For LiNiO2 (R-3m), we seek the biaxial strain in the (0001) plane giving a density of 4.759 g/cm³, with a tolerance of 0.010 g/cm³, from PBE calculations carried out in Quantum ESPRESSO. Calculations are available only at -1.5, -0.75, 0, +0.75 and +1.5 %.

We begin at 0 %, which gives 4.715 g/cm³. The value so far is too low. Since stretching a crystal usually lowers its density, the next run used -0.75 %, which gave 4.763 g/cm³. The target of 4.759 g/cm³ is thus met within the tolerance, and the search stops here.